# Target estimated Vickers hardness in crystals that contain aluminium

Task: find which of 10 crystals that contain aluminium has an estimated Vickers hardness of 5.5 GPa, within 0.2 GPa. Estimated Vickers hardness calculated one candidate at a time with PBEsol in VASP 6.6.1. From earlier calculations, formation energy is already available for each candidate:

| candidate | structure | formation energy (eV/atom) |
|---|---|---|
| Al2Ga2Sb3As | P-4m2 | -0.14 |
| AlIn2As2P | I-4m2 | -0.27 |
| AlIn2As2N | Imm2 | -0.16 |
| Al4Ga2Sb3As2P | Pm | -0.22 |
| AlN | R3m | -1.51 |
| AlGaPN | Pmn2_1 | -0.47 |
| Al3In3SbAs4P | Cm | -0.27 |
| AlInAs2 | R3m | -0.29 |
| Al3Sb2As | I-4m2 | -0.19 |
| AlGa4AsP4 | Imm2 | -0.41 |

For crystals that contain aluminium, earlier results give a trend: where the formation energy is higher, the estimated Vickers hardness is mostly lower. The choice of candidates follows this.

1. Run 1, Al3Sb2As: estimated Vickers hardness 4.7 GPa.
2. To bring the result up, Al3In3SbAs4P is calculated next, with a lower formation energy of -0.27 eV/atom. It gives 4.7 GPa.
3. This is too low, so the next candidate has a lower formation energy: AlInAs2, with -0.29 eV/atom. It gives 4.8 GPa.
4. Below target, so lower formation energy next: AlGaPN, formation energy -0.47 eV/atom, gives 8.5 GPa.
5. Above target. The next candidate, AlGa4AsP4, has a higher formation energy of -0.41 eV/atom and returns 7.5 GPa.

After five runs, the search ends here. Judging by the results to date and the rule used to choose candidates, the formation energy of the wanted crystal should lie between -0.41 eV/atom and -0.29 eV/atom, but no remaining candidate has a formation energy in that interval. The nearest was AlInAs2, with 4.8 GPa.